The target is a quasiparticle mass enhancement of 2.3, within 0.1. The candidates are 11 crystals that contain chromium. One candidate at a time is calculated with PBEsol+DMFT in w2dynamics. The structures used here come from an earlier relaxation with r2SCAN. DMFT describes the paramagnet at 600 K. Earlier calculations give the maximum instantaneous d-shell moment of each candidate. The table lists these values.

```
candidate  structure  max. instantaneous moment of a d shell (μB)
Cr3Rh5          Amm2                                        2.783
Cr3Sn       P6_3/mmc                                        1.972
Cr4BC           I422                                        1.902
CrMoP2         P-6m2                                        1.961
CrB         I4_1/amd                                        1.868
CrB2          P6/mmm                                        2.156
Nb2CrMoN2       P4mm                                        1.866
ZnCr4Ga       P4/nmm                                        2.258
Cr2Ga         I4/mmm                                        1.962
CrNi4           I4/m                                        2.310
CrP2            C2/m                                        1.835
```

The choice of candidate follows a rule for crystals that contain chromium. In earlier results, a larger maximum instantaneous d-shell moment mostly came with a larger quasiparticle mass enhancement.

1. The calculation for Nb2CrMoN2 comes first. Its quasiparticle mass enhancement is 1.2.
2. The result falls short. Next comes CrNi4, with a larger maximum instantaneous d-shell moment of 2.310 μB. The calculation gives 1.8.
3. The last two results, joined by a straight line, suggest a maximum instantaneous d-shell moment of about 2.680 μB. Among those left, Cr3Rh5 (2.783 μB) is closest, and it gives 2.3.

This crystal is the one that was looked for.